Calculations with PBEsol in GPAW are used to determine the biaxial strain in the (001) plane at which the volume per atom of Rb5Br2Cl3 (Immm) equals 37.30 Å³, within 0.03 Å³. Runs can be performed at -0.5, 0, +0.5 and +1 %, and at no other setting.

At +0.5 %, the first run yields 37.10 Å³.

It is known that stretching a crystal usually gives it more volume. As the value was too low, the search moved to +1 %, and the result was 37.32 Å³.

This meets the target within the tolerance. In total, two runs were needed.